The aim is to find, among 11 crystals that contain aluminium, one whose mean nearest-neighbour distance is 2.341 Å to within 0.010 Å. Each candidate is calculated in turn with PET-OMat-S, using UPET.

The following table gives the known mean atomic mass of each candidate.

```json
[
  {"candidate": "Al3Co4Si", "structure": "R3", "mean atomic mass (u)": 43.10},
  {"candidate": "TiNbAl3IrRu4", "structure": "Amm2", "mean atomic mass (u)": 81.82},
  {"candidate": "La2Al2InSb", "structure": "Imm2", "mean atomic mass (u)": 94.73},
  {"candidate": "Al3Ru2", "structure": "I4/mmm", "mean atomic mass (u)": 56.62},
  {"candidate": "AlIn3As2P2", "structure": "Amm2", "mean atomic mass (u)": 72.90},
  {"candidate": "TiNb3Al4Ru8", "structure": "R-3m", "mean atomic mass (u)": 77.69},
  {"candidate": "Al5In3Sb4As2P2", "structure": "Cm", "mean atomic mass (u)": 73.64},
  {"candidate": "Al2In2AsP3", "structure": "P3m1", "mean atomic mass (u)": 56.43},
  {"candidate": "Sc2AlN3", "structure": "Cmc2_1", "mean atomic mass (u)": 26.49},
  {"candidate": "AlCoCuPt", "structure": "P4mm", "mean atomic mass (u)": 86.14},
  {"candidate": "AlPt", "structure": "P4/mmm", "mean atomic mass (u)": 111.03}
]
```

Past results for crystals that contain aluminium point the way: a higher mean atomic mass has mostly come with a larger mean nearest-neighbour distance, and the choice follows from that.

The search begins with Sc2AlN3. Its mean nearest-neighbour distance is 1.974 Å.

Below the target. AlIn3As2P2 has a higher mean atomic mass, 72.90 u, and gives 2.525 Å.

Following a straight line through the two latest results, we aim for a mean atomic mass of about 57.40 u. That points to Al3Ru2 (56.62 u), which gives 2.561 Å.

With Al3Ru2, the result went the wrong way despite the rule of thumb. The mean atomic mass is not the whole story, but we continue. Being too high, this points towards a lower mean atomic mass. The candidate Al3Co4Si, with a mean atomic mass of 43.10 u, gives 2.338 Å.

That matches the target of 2.341 Å, and the search ends after four runs.